Search over strain along [0001] under uniaxial stress for a wanted mean nearest-neighbour distance of B2SbAs (R3m)

It was to be found at which strain along [0001] under uniaxial stress the mean nearest-neighbour distance of B2SbAs (R3m) comes to 2.119 Å, within 0.001 Å. For this, calculations were run with MACE-MPA-0+D3(BJ) in MACE. No runs can be made at settings other than -2, -1, 0, +1 and +2 %.

The first run, at 0 %, gave 2.115 Å. Because the result so far was too low and stretching a crystal usually moves its atoms apart, +2 % was chosen next. It gave 2.124 Å. A straight line through the last two results gives about +0.9 % for the target. The nearest available setting is +1 %, which gave 2.119 Å. The tolerance is met by this value, so the search was concluded.

Below, each of the runs is listed in the order in which it was done.

| strain (%) | mean nearest-neighbour distance (Å) |
|---|---|
| 0 | 2.115 |
| 2 | 2.124 |
| 1 | 2.119 |